For BaFe2As2 (I4/mmm), I searched for the biaxial strain in the (110) plane that gives a density of 6.861 g/cm³, within 0.007 g/cm³. The runs used MACE-MPA-0 in MACE 0.3.16. I can only run it at -2.25, -1.5, -0.75 and 0 %.

I started at 0 %. That gives 6.768 g/cm³.

Right now the value is too low. Since stretching a crystal usually lowers its density, I moved to −1.5 %. The value there is 6.865 g/cm³.

That is within the tolerance, so the search stops here.